# Finding a target ionisation energy among films with (010) faces

There are 12 films with (010) faces to choose from, and the goal is an ionisation energy of 5.03 eV within 0.08 eV. Candidates are calculated in turn with LDA in GPAW 26.7.0. These runs start from structures that had already been relaxed with PBEsol. Here is the band gap of each candidate, taken from earlier calculations:

| candidate | crystal structure | film | band gap (eV) |
|---|---|---|---|
| GaHO2(010) | Pnma | 7.4 Å | 2.475 |
| Si5Ge(010) | Imm2 | 17.4 Å, H-capped | 0.717 |
| ZrHfO4(010) | P2_1/m | 3.6 Å | 3.495 |
| AlGaInP3(010) | Imm2 | 7.9 Å | 1.113 |
| ZnBe2CdTe3Se(010) | Cm | 8.2 Å | 2.181 |
| SiGeN2O(010) | Cc | 5.6 Å | 2.163 |
| SrSnS3(010) | Pnma | 3.9 Å | 2.413 |
| Li4TaAlO6(010) | Amm2 | 15.5 Å | 3.086 |
| Ge5Te2Se2S(010) | Cm | 4.0 Å | 0.903 |
| Sn2TeS(010) | Cm | 8.5 Å | 0.681 |
| Si2GeN4(010) | P2_1/m | 7.4 Å | 0.954 |
| Sb4Te3Se3(010) | C2/m | 8.3 Å | 0.818 |

Among films with (010) faces, a larger band gap has mostly gone with a higher ionisation energy in earlier results, so the next candidate is chosen accordingly. For SiGeN2O(010), the first candidate, the result is 6.46 eV. That is too high, so the next pick has a smaller band gap: Si5Ge(010), with 0.717 eV. It gives 4.65 eV. Linearly, the last two results point to a band gap near 1.021 eV. The next candidate is Si2GeN4(010), whose band gap of 0.954 eV is nearest, and it gives 5.94 eV. Drawing a straight line through the last two results gives a band gap of roughly 0.787 eV. The closest remaining match is Sb4Te3Se3(010) at 0.818 eV, with a result of 4.90 eV. The result is below the target, so I moved to a crystal with a larger band gap, namely Ge5Te2Se2S(010) at 0.903 eV. It gives 5.03 eV. The value is acceptably close to 5.03 eV, which makes this crystal the answer.